We look among 11 crystals with the half-Heusler structure for one with a maximum zone-centre phonon frequency without LO shift of 217.7 cm⁻¹, to within 6.0 cm⁻¹. Each candidate is calculated separately with PET-MAD-S 1.6 in UPET 0.3.1.

Previous calculations provide the volume per atom for every candidate:

```
candidate,volume per atom (Å³)
InIrBi,23.1
InAgAu,22.3
NaScSn,25.6
KInSn,33.6
HfPtSi,18.6
BaICl,40.9
ScTlGe,25.5
ZrNiSn,19.1
TiPdSn,19.6
LiZnN,9.6
LiAlSn,22.0
```

We rely on a trend seen earlier for crystals with the half-Heusler structure: where the volume per atom is larger, the maximum zone-centre phonon frequency without LO shift is mostly lower. This helps decide which candidate comes next.

The calculation for InAgAu, our first candidate, returns 130.9 cm⁻¹.

The result falls short, so we pick HfPtSi, with a smaller volume per atom of 18.6 Å³. Its result is 279.9 cm⁻¹.

According to a straight line through the two most recent results, the target corresponds to a volume per atom of about 20.1 Å³. The candidate closest to this value is TiPdSn, with 19.6 Å³, and it produces 219.7 cm⁻¹.

Done after three runs: TiPdSn comes out at 219.7 cm⁻¹, within tolerance.